### Screening crystals that contain calcium by volume per atom

Among 16 crystals that contain calcium, which one has a volume per atom of 30.880 Å³, to within 0.800 Å³? Each candidate is calculated in turn with PBE, using the unnamed plane-wave code. Each candidate is listed below together with its mean atomic mass, which is known in advance.

<table>
<tr><th>candidate</th><th>structure</th><th>mean atomic mass (u)</th></tr>
<tr><td>Ca2ZnCdO4</td><td>Cm</td><td>40.24</td></tr>
<tr><td>CaLiAs</td><td>P-62m</td><td>40.65</td></tr>
<tr><td>Ca2CuI2Cl4</td><td>I4/mmm</td><td>59.92</td></tr>
<tr><td>Ca3SnO</td><td>Pm-3m</td><td>50.99</td></tr>
<tr><td>SrCaGe</td><td>Pnma</td><td>66.78</td></tr>
<tr><td>CaMgHf2P4</td><td>P4/mmm</td><td>68.16</td></tr>
<tr><td>Ca2HfRuO6</td><td>P4/mmm</td><td>45.57</td></tr>
<tr><td>SrCa2Zr3O9</td><td>P4/mmm</td><td>39.03</td></tr>
<tr><td>CaHf2PbO6</td><td>P4/mmm</td><td>70.03</td></tr>
<tr><td>CaSn2PbO6</td><td>P4/mmm</td><td>58.07</td></tr>
<tr><td>CaMnBiAs</td><td>I4/mmm</td><td>94.73</td></tr>
<tr><td>BaCaHfTiO6</td><td>F-43m</td><td>49.98</td></tr>
<tr><td>CaTl</td><td>CsCl type</td><td>122.23</td></tr>
<tr><td>Ca3ZnCu2O6</td><td>P2/m</td><td>34.06</td></tr>
<tr><td>CaIF</td><td>P6_3/mmc</td><td>61.99</td></tr>
<tr><td>CaGePb</td><td>half-Heusler</td><td>106.64</td></tr>
</table>

Earlier results for crystals that contain calcium show that those with a higher mean atomic mass mostly have a larger volume per atom, and we use this to guide the choice.

We start with CaSn2PbO6. Its volume per atom is calculated to be 13.707 Å³. Since the value is too low, we try CaGePb, whose mean atomic mass is higher at 106.64 u. The result is 31.021 Å³. As this falls within the tolerance, the search ends with this crystal, after two runs in total.